### Results of the change in volume per atom search over rhenium-doped crystals

Among 8 rhenium-doped crystals, I looked for one with a change in volume per atom of -0.16 %, within 0.04 %, calculating one at a time with SevenNet-l3i5 in SevenNet. For each candidate, the distance to the site's neighbours is known from previous calculations:

| candidate | crystal structure | defect | mean distance to neighbours (Å) |
|---|---|---|---|
| SrTiO3 | I4/mcm | Re-doped, cell of 40 atoms | 2.682 |
| TaNO | C2/m | Re-doped, cell of 36 atoms | 2.007 |
| CrSi2 | I4/mmm | Re-doped, cell of 27 atoms | 2.552 |
| W2B | I4/mcm | Re-doped, cell of 24 atoms | 2.776 |
| RuSi | P2_13 | Re-doped, cell of 32 atoms | 2.710 |
| Ta3NbO10 | Pmm2 | Re-doped, cell of 28 atoms | 2.057 |
| TaAgS3 | Cmcm | Re-doped, cell of 30 atoms | 2.516 |
| Ta2O5 | Cmmm | Re-doped, cell of 28 atoms | 1.956 |

To choose, I relied on what earlier results show for rhenium-doped crystals: where the distance to the site's neighbours is larger, the change in volume per atom is mostly larger too.

Starting with Re-doped Ta3NbO10, I got a change in volume per atom of -0.99 %. To bring the value up, I chose Re-doped TaAgS3, with a larger distance to the site's neighbours of 2.516 Å, and it gave -0.75 %. Too low, so I picked Re-doped W2B, whose distance to the site's neighbours of 2.776 Å is larger. Its result was -0.16 %. This one fits, and the search ended after three runs.